**Screening of crystals with the zinc-blende structure for a target lattice parameter a**

Among 12 crystals with the zinc-blende structure, a crystal with a lattice parameter a of 4.622 Å within 0.100 Å is sought. The candidates are calculated one after another with PET-OMAD-S in UPET 0.3.1.

Known values of the mean atomic mass for the candidates are collected in the following table.

| candidate | mean atomic mass (u) |
|---|---|
| PbTe | 167.4 |
| GeSe | 75.8 |
| SiC | 20.0 |
| GeC | 42.3 |
| CdSe | 95.7 |
| CdTe | 120.0 |
| KCl | 37.3 |
| HgTe | 164.1 |
| VN | 32.5 |
| LuS | 103.5 |
| MoN | 55.0 |
| GaSi | 48.9 |

Among crystals with the zinc-blende structure, a higher mean atomic mass has been found in earlier results to go mostly with a larger lattice parameter a, and the selection was guided accordingly. The search is begun with CdTe, giving 6.496 Å. To lower the result, a crystal with a lower mean atomic mass is selected: VN (32.5 u). Its calculation yields 4.380 Å. A straight line through the last two results places the target at a mean atomic mass of about 42.5 u. Of the remaining candidates, GeC comes nearest (42.3 u) and gives 4.564 Å. The target of 4.622 Å is reached within the tolerance, and the search was completed after three runs with this crystal.